I wanted to find, among 11 crystals that contain calcium, one with a band gap of 2.54 eV give or take 0.20 eV. Each candidate was calculated in turn with B3LYP in VASP 6.6.1. The structures were relaxed beforehand with r2SCAN, not with the method used for these values.

I started from the mean atomic mass, which is known for all candidates:

| candidate | structure | mean atomic mass (u) |
|---|---|---|
| CaZnC2O6 | R-3 | 22.5 |
| CaCdPF | P4/nmm | 50.6 |
| CaTiMoO6 | P312 | 31.1 |
| CaMnC2O6 | R-3 | 21.5 |
| CaHgC2O6 | R-3 | 36.1 |
| BaCaTi2O6 | P4/mmm | 36.9 |
| CaMgC2O6 | R-3 | 18.4 |
| Ca4Te3Se | P-4m2 | 77.8 |
| Ca2TiSnO6 | P4/mmm | 34.3 |
| CaTiSO2 | P4/mmm | 30.4 |
| Ca2ScNbO6 | P4/mmm | 31.4 |

I chose the next candidate using a trend from earlier results: for crystals that contain calcium, a higher mean atomic mass mostly means a smaller band gap.

1. I began with CaZnC2O6. Its band gap comes out at 6.38 eV.
2. Since the value is too high, the next choice is CaCdPF, whose mean atomic mass is higher at 50.6 u. The result is 2.46 eV.

That matches 2.54 eV, so this is the crystal I was after, found in two runs.